The question here is which of 9 crystals of space group Cmcm has a Fermi velocity of 4.79 ×10⁵ m/s, within 0.07 ×10⁵ m/s. The Fermi velocity is calculated one candidate at a time with PBEsol in VASP. A separate method, PBE, was used to relax the crystal structures before these calculations were made.

Before the search starts, the mean atomic mass of each candidate is known. The values are given below.

| candidate | mean atomic mass (u) |
|---|---|
| CrB | 31 |
| MnB | 33 |
| NbB | 52 |
| VB | 31 |
| YGe | 81 |
| ZrSi | 60 |
| FeB | 33 |
| CoB | 35 |
| ScGe | 59 |

Previous results for crystals of space group Cmcm indicate that the Fermi velocity is mostly higher where the mean atomic mass is higher. This relation guided the search.

The first calculation is for CoB and gives 3.21 ×10⁵ m/s. This is too low, so the next candidate has a higher mean atomic mass: ScGe, with 59 u. It gives 4.40 ×10⁵ m/s. The value is too low. The next choice is therefore ZrSi, which has a higher mean atomic mass of 60 u, and its result is 4.81 ×10⁵ m/s. This matches the target of 4.79 ×10⁵ m/s within the tolerance, so the search among the crystals ends here.